To find which of 8 crystals that contain selenium has a maximum atomic spin moment of 2.308 μB within 0.070 μB, we run PBEsol calculations in GPAW with local orbitals, one candidate at a time. For reference, the following table lists the density of states near the Fermi level of each candidate, taken from earlier calculations.

| candidate | structure | DOS within 0.2 eV of the Fermi level (states/eV per atom) |
|---|---|---|
| LiFeSe2 | P6_3mc | 0.864 |
| Fe2TeSe | Pmmn | 1.020 |
| MnHgSeS | P3m1 | 0.074 |
| Mn6Zn2SeC | P4/mmm | 0.858 |
| FeCu2SnSe4 | I-42m | 0.428 |
| Li3Fe3Se4 | Cm | 0.890 |
| Mn2Se3 | R-3c | 0.630 |
| Zn2Co6SeC | P4/mmm | 1.137 |

The choice is guided by earlier results for crystals that contain selenium: those whose density of states near the Fermi level is higher mostly have a maximum atomic spin moment that is smaller.

Starting with Mn6Zn2SeC, the calculation gives 2.907 μB. Too high, so a higher density of states near the Fermi level is called for. The next choice is Fe2TeSe, at 1.020 states/eV per atom, and it yields 1.583 μB. A linear estimate from the last two results points to a density of states near the Fermi level near 0.931 states/eV per atom. The nearest remaining candidate is Li3Fe3Se4, at 0.890 states/eV per atom, which yields 2.638 μB. No untried candidate has a density of states near the Fermi level between 0.890 states/eV per atom and 1.020 states/eV per atom, which is where the results so far and the search rule place the wanted crystal. The search therefore ends here without a hit, with Li3Fe3Se4 closest at 2.638 μB.